Goal: among 10 crystals that contain gallium, find one whose formation energy is -1.919 eV/atom within 0.030 eV/atom. Method: SCAN calculations in VASP 6.6.1, one candidate after another.

The table below lists the mean atomic mass of each candidate, which is already known.

| candidate | structure | mean atomic mass (u) |
|---|---|---|
| AlGaInSb3 | P3m1 | 96.13 |
| AlGaInAs3 | P3m1 | 72.72 |
| AlGa2In3As6 | P31m | 80.03 |
| ZnGa4CdO8 | F-43m | 41.76 |
| Al3Ga2In3N8 | Pm | 42.31 |
| ZrGa3 | I4/mmm | 75.10 |
| GaIn3Sb4 | P-43m | 112.65 |
| Cr3GaN | Pm-3m | 47.94 |
| GaPb | R-3m | 138.46 |
| GaInSbAs | Pmm2 | 95.31 |

For crystals that contain gallium, earlier results give a useful rule: when the mean atomic mass is higher, the formation energy is mostly higher too. The choice below follows this rule.

The first calculation is for ZrGa3 and gives -0.566 eV/atom. To lower the result, we choose a lower mean atomic mass. The candidate ZnGa4CdO8 (41.76 u) gives -1.939 eV/atom. The value is within the tolerance. This crystal is therefore the one sought, and the search ends after two runs.